The target is a band gap of 0.11 eV for GaSb (zinc blende), within 0.05 eV. The setting to vary is the shear strain between [110] and [001]. Each run uses r2SCAN in the unnamed code. The choice of setting is limited to 0, +2.25, +4.5 and +6.75 %.

The first run is at 0 %. It gives 0.41 eV. The first value was too high, and it came from an end setting. Only one direction is open. The next run uses +4.5 % and gives 0.23 eV. A straight line through the last two runs reaches the target at about +7.5 %. The nearest available setting is +6.75 %. It gives 0.00 eV. No setting meets the target. The settings +4.5 % and +6.75 % are neighbours, and 0.11 eV lies between their results. Neither is close enough. The nearest is +6.75 %, which gives 0.00 eV. Linear interpolation puts the target at about +5.7 %.